Crystals that contain indium: search for a set minimum direct gap

Among 12 crystals that contain indium, a crystal with a minimum direct gap of 1.2 eV, within 0.1 eV, was sought. Candidates were calculated one after another with r2SCAN+D3(BJ) in GPAW 26.7.0. The geometries used here came from an earlier relaxation with PBEsol.

The table below gave the known mean atomic mass of each candidate.

| candidate | structure | mean atomic mass (u) |
|---|---|---|
| In4N3F3 | C2 | 56 |
| In3As2P | P3m1 | 88 |
| AlGaInP3 | P3m1 | 51 |
| AlInAsP | Pmm2 | 62 |
| Ga3InN4 | Cm | 48 |
| GaIn3N4 | Pm | 59 |
| AlIn3O6 | Cm | 47 |
| Ga2In3N5 | Cm | 55 |
| In2SiGeO7 | Cm | 40 |
| Ga3InP4 | P-4m2 | 56 |
| InP | wurtzite | 73 |
| GaInS3 | R32 | 56 |

The choice of candidates followed earlier results for crystals that contain indium, in which a higher mean atomic mass mostly came with a smaller minimum direct gap.

AlInAsP was calculated first and gave 1.6 eV. This was too high, so a crystal with a higher mean atomic mass came next: InP, with 73 u. It gave 1.2 eV. InP met the target with 1.2 eV, after two runs.